Crystals that contain magnesium: search by effective electron mass

Among 12 crystals that contain magnesium, we look for an effective electron mass of 0.159 mₑ, within 0.010 mₑ. One candidate at a time, GLLB-SC calculations in GPAW 26.7.0 give the effective electron mass. All structures come from a prior relaxation with PBEsol. The following table gives the band gap of the candidates, taken from earlier calculations.

| candidate | band gap (eV) |
|---|---|
| Li6MgF8 (Fm-3m) | 14.4 |
| MgCu2SnS4 (I-4) | 1.5 |
| CaMg2Bi2 (P-3m1) | 1.4 |
| MgZnCd2TeS3 (P1) | 2.8 |
| Mg2Cd2Te3Se (Fmm2) | 2.6 |
| Mg3CdO4 (Pm-3m) | 3.0 |
| Mg3CdSe3S (R3m) | 3.9 |
| MgCd2S3 (P3m1) | 3.1 |
| MgZnTeSe (R3m) | 2.9 |
| Mg5HgTe5S (Cm) | 2.6 |
| MgZn5Te6 (P3m1) | 2.2 |
| MgO (rock salt) | 8.3 |

Among crystals that contain magnesium, a larger band gap mostly goes with a larger effective electron mass, according to earlier results. This guides which candidate we try.

First comes Li6MgF8, with a result of 0.791 mₑ. We need a lower result, so we take MgZn5Te6, with a smaller band gap of 2.2 eV. The calculation gives 0.116 mₑ. Fitting a straight line to the last two results gives about 3.0 eV for the band gap. The closest candidate left is Mg3CdO4 (3.0 eV), which yields 0.316 mₑ. The result is too high. Next comes Mg2Cd2Te3Se, whose band gap is smaller at 2.6 eV, and it yields 0.165 mₑ. This crystal matches the target of 0.159 mₑ, and the search ends.